# A search of crystals of space group P2_1/m for a target minimum direct gap

In this example we ask which of 8 crystals of space group P2_1/m has a minimum direct gap of 1.25 eV, within 0.05 eV. The minimum direct gap is calculated for one candidate at a time, using r2SCAN in VASP 6.6.1. All structures had been relaxed beforehand, using r2SCAN+D3(BJ).

For every candidate the mean atomic mass is already known, as listed in the following table.

\begin{tabular}{lr}
\hline
candidate & mean atomic mass (u) \\
\hline
SnSeS & 77 \\
HfS3 & 69 \\
MgSnO2 & 44 \\
Mo2TeSe2S & 85 \\
Mo2SeS3 & 61 \\
PtSeS & 102 \\
Sn2SeS3 & 69 \\
SnH9C3I & 21 \\
\hline
\end{tabular}

Within crystals of space group P2_1/m, earlier results show that the minimum direct gap is mostly smaller when the mean atomic mass is higher. This observation guides the choice that follows.

1. We begin with HfS3. Its minimum direct gap comes out as 1.51 eV.
2. The result exceeds the target. Following the rule of thumb, we move to a higher mean atomic mass and calculate SnSeS, whose mean atomic mass is 77 u. The result is 1.29 eV.

We have found a suitable crystal: SnSeS, with 1.29 eV. This took two runs altogether.